This search runs through 12 crystals that contain chlorine, one PBE+D3 calculation in SIESTA at a time, until an effective electron mass of 0.154 mₑ, within 0.010 mₑ, turns up.

Earlier calculations already give the band gap of each candidate, listed below.

<table>
<tr><th>candidate</th><th>structure</th><th>band gap (eV)</th></tr>
<tr><td>Rb2ClF</td><td>P4/mmm</td><td>4.68</td></tr>
<tr><td>BaCaCl2F2</td><td>R3m</td><td>5.97</td></tr>
<tr><td>Cs2SnPbBr5Cl</td><td>Amm2</td><td>0.92</td></tr>
<tr><td>Cs2CdSnBr5Cl</td><td>Amm2</td><td>0.66</td></tr>
<tr><td>NaAgBrCl</td><td>R3m</td><td>2.47</td></tr>
<tr><td>KNaLi2I2Cl2</td><td>R3m</td><td>3.55</td></tr>
<tr><td>Rb4ClF3</td><td>Pm-3m</td><td>5.02</td></tr>
<tr><td>Cd2Bi2BrClO4</td><td>Pm</td><td>2.78</td></tr>
<tr><td>BaClF</td><td>P4/nmm</td><td>5.87</td></tr>
<tr><td>Rb4Cl3F</td><td>Pm-3m</td><td>4.43</td></tr>
<tr><td>Na6CdCl8</td><td>Fm-3m</td><td>4.31</td></tr>
<tr><td>CaCdCl4</td><td>C2/m</td><td>3.74</td></tr>
</table>

For crystals that contain chlorine, earlier results link the two properties: where the band gap is larger, the effective electron mass is mostly larger too. That pattern steers the search.

1. The first candidate is CaCdCl4, and its effective electron mass comes out at 0.480 mₑ.
2. Since the value lies above the target, we choose Cs2SnPbBr5Cl for its smaller band gap, 0.92 eV. Its result is 0.161 mₑ.

Cs2SnPbBr5Cl meets the target with 0.161 mₑ, after two runs.